A mean nearest-neighbour distance of 2.493 Å, within 0.030 Å, is sought among 14 crystals of four elements. The mean nearest-neighbour distance of each candidate is obtained separately from a PET-MAD-S 1.6 calculation in UPET. For each candidate, the table gives the mean atomic mass, which is known in advance.

```
candidate,mean atomic mass (u)
Ti2NbCN2 (I4/mmm),38.1
Ag2GePbS4 (Fmm2),78.0
Hg3Pb3Te4Se2 (P3m1),157.6
ZrTi2TaSi4 (Cmmm),60.0
AlIn2Sb2As (P3m1),95.8
ZnCd3Se2S2 (Pm),78.1
CuAgPdSn (Pmn2_1),99.1
LaYCF (R-3m),64.7
BaMoGeO6 (P312),44.7
Ta2Mo2CN (P2/m),96.6
K2CdCl2F2 (I4/mmm),42.8
YZnAgP2 (P3m1),64.8
Zr2CuAuSi4 (P-4m2),69.4
AlIn3AsP3 (P3m1),67.4
```

For crystals of four elements, earlier calculations indicate that where the mean atomic mass is higher, the mean nearest-neighbour distance is mostly larger as well. This trend steers the search.

The first candidate is Ti2NbCN2, with a calculated mean nearest-neighbour distance of 2.136 Å.

To bring the result up, a crystal with a higher mean atomic mass is needed, and ZnCd3Se2S2, with a mean atomic mass of 78.1 u, gives 2.488 Å.

This result lies within the tolerance, and the crystal is the one sought.